# Searching crystals that contain lead for a target elastic constant C11

The aim is to find, among 10 crystals that contain lead, a crystal whose elastic constant C11 comes to 155 GPa within 7 GPa. The elastic constant C11 of one candidate at a time is calculated with MACE-MPA-0 in MACE 0.3.16.

Values of the formation energy for all candidates, taken from earlier calculations, appear in the following table.

| candidate | formation energy (eV/atom) |
|---|---|
| CoPb2TeSe2 (P3m1) | -0.250 |
| ZnPbSeS (P3m1) | -0.502 |
| Zr3Hf2Pb5O15 (R3m) | -2.649 |
| SrHf2PbO6 (P4/mmm) | -3.115 |
| PbTiO3 (P4mm) | -2.482 |
| SnPb4Se5 (I4/mmm) | -0.546 |
| Al2Ni7Pb2 (P-6m2) | -0.042 |
| Ca3In3CdPb (R-3m) | -0.247 |
| CdPb2Te3 (P-3m1) | -0.391 |
| Li9Pb4 (P6_3/mmc) | -0.283 |

Among crystals that contain lead, earlier results indicate that a higher formation energy mostly goes with a lower elastic constant C11, so the search was steered by the formation energy of each candidate.

A first calculation, for Ca3In3CdPb, returns 41 GPa. The result is too low. A crystal with a lower formation energy is chosen next, namely PbTiO3, with -2.482 eV/atom, and the calculation gives 164 GPa. To bring the value down, the search turns to SnPb4Se5, which has a higher formation energy of -0.546 eV/atom. Its result is 71 GPa. The search ended after three runs without a match. Taken together, the results so far and the rule that guided the search point to a crystal with a formation energy between -2.482 eV/atom and -0.546 eV/atom, but none of the untried candidates falls in that range. The closest result was that of PbTiO3, at 164 GPa.